## The minimum direct gap of ZnSn2Pb3S6 (P4mm) as a function of pressure, and where it meets the target

The aim here is a minimum direct gap of 0.318 eV for ZnSn2Pb3S6 (P4mm), accurate to 0.006 eV, and the setting to vary is the pressure. All runs use rSCAN in VASP 6.6.1. The structures used here were not relaxed with the same method. They had been relaxed earlier with r2SCAN. We should keep in mind that runs can only be made at the following settings: 0, 0.5, 1 and 1.5 GPa.

At 1 GPa, the starting point, the result is 0.359 eV. We are too high, but one run does not show which direction lowers the value. A second run at 0 GPa gives 0.445 eV.

From a linear estimate based on the last two runs, the target should lie near 1.48 GPa. The run at 1.5 GPa, as close as the settings allow, gives 0.319 eV. That meets the tolerance, and we can stop after three runs.